Target: a volume per atom of 15.847 Å³ for Pt (fcc), give or take 0.020 Å³. The setting to find is the biaxial strain in the (001) plane. Calculations are done with SevenNet-l3i5 in SevenNet 0.13.0. The available settings are -3, -1.5, 0, +1.5 and +3 %. There are no runs at any other setting.

At 0 %, the result is 15.726 Å³.

The value so far is too low. Since stretching a crystal usually gives it more volume, the next setting to try is +1.5 %, on the side that this points to. It gives 15.836 Å³.

That is within the tolerance, so the search stops here.